### The search for a given maximum zone-centre phonon frequency without LO shift among crystals of space group I-42d that contain selenium

The aim is to identify which of 8 crystals of space group I-42d that contain selenium has a maximum zone-centre phonon frequency without LO shift of 183.02 cm⁻¹, to within 7.00 cm⁻¹. The maximum zone-centre phonon frequency without LO shift is calculated with PET-MAD-S 1.6 in UPET, one candidate at a time.

For each candidate, the volume per atom has been determined in previous calculations, as summarised in the table below.

| candidate | volume per atom (Å³) |
|---|---|
| TlAgSe2 | 29.053 |
| CaLa2Se4 | 26.574 |
| InAgSe2 | 27.993 |
| AlAgSe2 | 24.594 |
| ScAgSe2 | 27.681 |
| GaAuSe2 | 24.328 |
| LiGaSe2 | 23.406 |
| AgBSe2 | 19.133 |

Among crystals of space group I-42d that contain selenium, a larger volume per atom has generally been found to accompany a lower maximum zone-centre phonon frequency without LO shift in earlier results. The selection of candidates is guided accordingly.

The first candidate is GaAuSe2, with a maximum zone-centre phonon frequency without LO shift of 236.36 cm⁻¹. Since the result exceeds the target, the next candidate is chosen with a larger volume per atom. This is AlAgSe2, with a volume per atom of 24.594 Å³, and its calculation yields 353.59 cm⁻¹. The value obtained for AlAgSe2 moved in the wrong direction, indicating that the volume per atom is not all that governs the result. To lower the result, a candidate with a larger volume per atom is selected, namely TlAgSe2 (29.053 Å³). It yields 176.03 cm⁻¹. This crystal is therefore the one that was sought, and the search ends after three runs.